### How the pressure was adjusted to set the lattice parameter c of Ti3Co3SiGe2 (P-6)

In this example we wanted to know at which pressure the lattice parameter c of Ti3Co3SiGe2 (P-6) reached 3.6677 Å, within 0.0030 Å. We answered this with PBEsol calculations in GPAW 26.7.0. We restricted ourselves to 0, 4, 8 and 12 GPa, because no calculations could be carried out at any other setting.

Our first run was at 0 GPa. It gave 3.7312 Å. At this point the value was too high. We knew that pressure usually shortens the lattice parameters, so we chose 4 GPa as the next setting, on the side that this pointed to. It gave 3.7079 Å. We drew a straight line through the last two results. It crossed the target at about 10.9 GPa, so we ran the nearest available setting, 12 GPa, and got 3.6666 Å. Since this was close enough to the target of 3.6677 Å, no further runs were needed.